### A crystal with a given mean nearest-neighbour distance among crystals of space group Cm

Search over 13 crystals of space group Cm for a mean nearest-neighbour distance of 2.2820 Å within 0.0300 Å. Method: PBEsol in Quantum ESPRESSO, one candidate per run.

The mean atomic mass, already known, is listed for each candidate:

| candidate | mean atomic mass (u) |
|---|---|
| Ta3NbN5 | 78.42 |
| Nb2B2SO7 | 29.29 |
| HfSi3Ge2N8 | 37.15 |
| Ti5Mo2C3N4 | 37.38 |
| AlInAuAs3 | 93.92 |
| Sc2AlGaSe6 | 66.04 |
| In5BP6 | 64.23 |
| ScAlGaN3 | 30.61 |
| GaB2SbN2 | 40.19 |
| AlIn3N4 | 53.43 |
| In4SbP2N | 82.12 |
| MgZnO2 | 30.42 |
| Al2GaSb2As | 73.69 |

In earlier results for crystals of space group Cm, mean atomic masses and mean nearest-neighbour distances mostly rise together, a higher mean atomic mass going with a larger mean nearest-neighbour distance. This guides the choice.

Start with Al2GaSb2As: 2.5435 Å. Too high. Next is AlIn3N4, whose mean atomic mass is lower (53.43 u). Result: 2.0188 Å. A straight line through the last two results puts the target at a mean atomic mass of about 63.59 u. Nearest among those left is In5BP6 (64.23 u), which gives 2.2973 Å. This crystal is therefore the answer, found after three runs.